We look for the share of Ge replaced by Si that gives Ge3N4 (I-43d) a mean nearest-neighbour distance of 1.855 Å, to within 0.005 Å. Each run is a PBEsol calculation in GPAW 26.7.0. We may pick from 0, 16.7, 50, 83.3 and 100 %. No other setting can be run.

At 50 %, the first run gives 1.769 Å.

The result is too low. One run says nothing about direction. So 16.7 % is tried. The result is 1.815 Å.

Still short of the target. Going further, to 0 %, gives 1.858 Å.

The result matches 1.855 Å within the tolerance. We stop here.

Between the runs, an interpolation puts exactly 1.855 Å at about 1.2 %.